We want the pressure at which the density of states near the Fermi level of Co8SiGe3 (Imm2) reaches 1.07 states/eV per atom, within 0.01 states/eV per atom. PBEsol calculations in GPAW 26.7.0 answer this. We can run the calculation only at 0, 4, 8 and 16 GPa.

At 0 GPa the calculation gives 1.15 states/eV per atom.

The first run used a setting at one end of the range and gave a value that is too high. Only settings on one side remain. The next run therefore uses 8 GPa, which gives 1.09 states/eV per atom.

The last step goes the right way but not far enough. We move on to 16 GPa. It gives 1.04 states/eV per atom.

Two neighbouring settings, 8 GPa and 16 GPa, enclose the target of 1.07 states/eV per atom. Still, both results miss the tolerance, and no setting lies between them. We take 8 GPa as the closest, at 1.09 states/eV per atom. The straight-line estimate for the target is about 11.2 GPa.

Read the table from top to bottom to follow the runs as they happened.

```json
[
  {"pressure (GPa)": 0, "DOS within 0.4 eV of the Fermi level (states/eV per atom)": 1.15},
  {"pressure (GPa)": 8, "DOS within 0.4 eV of the Fermi level (states/eV per atom)": 1.09},
  {"pressure (GPa)": 16, "DOS within 0.4 eV of the Fermi level (states/eV per atom)": 1.04}
]
```